For 10 crystals of three elements, the task is to find one whose mean nearest-neighbour distance equals 2.5489 Å within 0.0300 Å, by calculating the mean nearest-neighbour distance of single candidates in SIESTA 5.4.2 with vdW-DF-cx.

The mean atomic mass is known for all candidates, as shown in the table.

| candidate | mean atomic mass (u) |
|---|---|
| ZnSnN2 (P-6m2) | 53 |
| AlIn2N3 (I-4m2) | 50 |
| MgHgSe2 (P3m1) | 96 |
| NiPdSn8 (C222) | 111 |
| TiBr2Cl2 (P2) | 56 |
| AlGaO3 (Cm) | 29 |
| BaRh2P2 (I4/mmm) | 81 |
| NbSe2F (Amm2) | 67 |
| PbZrO3 (cubic perovskite) | 69 |
| ZrTiH2 (Pm) | 35 |

The choice of candidates is guided by earlier results for crystals of three elements, in which a higher mean atomic mass mostly goes with a larger mean nearest-neighbour distance. ZnSnN2 was calculated first and yielded 2.0129 Å. Being below the target, the result points to a higher mean atomic mass. For MgHgSe2 (mean atomic mass 96 u), the calculation gave 2.6339 Å. A linear estimate from the last two points places the target near a mean atomic mass of 90 u. The closest remaining candidate is BaRh2P2, at 81 u, which yielded 2.5594 Å. This crystal reproduces 2.5489 Å within the tolerance and is therefore the one that was looked for.